Finding a crystal with a set minimum direct gap among crystals of two elements

Which of 13 crystals of two elements has a minimum direct gap of 5.011 eV, within 0.100 eV? We calculate the minimum direct gap one candidate at a time with SCAN in GPAW. The geometries were taken from an earlier relaxation with rev-vdW-DF2.

The table below gives the known mean atomic mass of every candidate.

\begin{tabular}{lrr}
\hline
candidate & structure & mean atomic mass (u) \\
\hline
SiC & wurtzite & 20.05 \\
WS2 & P6\_3/mmc & 82.65 \\
PbSe & P6\_3/mmc & 143.09 \\
PbSe & rock salt & 143.09 \\
SnSe & Pnma & 98.84 \\
BN & P6\_3/mmc & 12.41 \\
WS2 & R3m & 82.65 \\
PbI2 & P6\_3mc & 153.67 \\
PtS2 & CdI2 type & 86.40 \\
SnO & P4/nmm & 67.35 \\
PbBr2 & P6\_3mc & 122.34 \\
InBr & Cmcm & 97.36 \\
BN & P-6m2 & 12.41 \\
\hline
\end{tabular}

Earlier results for crystals of two elements point to a trend. A higher mean atomic mass mostly comes with a smaller minimum direct gap, so we pick candidates accordingly.

Candidate one: SnO. Result: 2.261 eV. The result is below the target, which points to a crystal with a lower mean atomic mass. For BN (P-6m2), with a mean atomic mass of 12.41 u, the value obtained is 4.963 eV. That matches the target within the tolerance. This crystal is the one we were looking for.